**Selection of a crystal from crystals of two elements for a set maximum zone-centre phonon frequency without LO shift**

The question addressed was which of 11 crystals of two elements would have a maximum zone-centre phonon frequency without LO shift of 136.0 cm⁻¹ with a tolerance of 20.0 cm⁻¹. Calculations with LDA in GPAW were performed on one candidate at a time. The table below gives the bulk modulus of every candidate, as known from previous calculations.

| candidate | bulk modulus (GPa) |
|---|---|
| Ag3Bi (Cu3Au type) | 104 |
| GeS (R3m) | 60 |
| TaN (rock salt) | 378 |
| TaC (rock salt) | 361 |
| InP (zinc blende) | 72 |
| Al2Co (antifluorite) | 133 |
| WS3 (ReO3 type) | 110 |
| WO3 (ReO3 type) | 261 |
| ScAg (CsCl type) | 102 |
| NbW3 (P4/mmm) | 299 |
| ZnTe (rock salt) | 72 |

Earlier work on crystals of two elements had shown a general tendency for a higher bulk modulus to accompany a higher maximum zone-centre phonon frequency without LO shift, and the search followed this tendency.

The search began with TaN, which gave a maximum zone-centre phonon frequency without LO shift of 419.8 cm⁻¹. To lower the result, a candidate with a lower bulk modulus was selected, namely Al2Co (133 GPa). It gave 339.4 cm⁻¹. Being too high, the result led to the choice of GeS, a crystal with a lower bulk modulus of 60 GPa, which yielded 146.0 cm⁻¹. This result identified the crystal that had been sought, after three runs.